The task is to find the biaxial strain in the (001) plane giving Fe2Ni5Cu (Pmmm) a density of 8.506 g/cm³, to within 0.006 g/cm³. Runs are done with MACE-MPA-0 in MACE. Runs are possible only at -0.5, 0, +0.5 and +1 %.

At +0.5 %, the first run gives 8.539 g/cm³. So far the result is too high, and stretching a crystal usually lowers its density. The search therefore moves to +1 %, giving 8.503 g/cm³. The result meets the target of 8.506 g/cm³ within tolerance, and the search is complete.